I search for the pressure that gives ZnO (zinc blende) a density of 5.911 g/cm³, within 0.030 g/cm³. The runs use PBEsol in GPAW. Keep in mind that the setup allows 0, 5, 10 and 15 GPa and nothing else.

Starting at 0 GPa, I get a value of 5.734 g/cm³. At this point the result is too low, and pressure raises the density. That points to 10 GPa, and the run there gives 6.090 g/cm³. From the last two runs, a linear estimate gives about 5.0 GPa. The nearest available setting is 5 GPa, and there I get 5.921 g/cm³. This meets the target 5.911 g/cm³ within the tolerance, so no further runs are needed.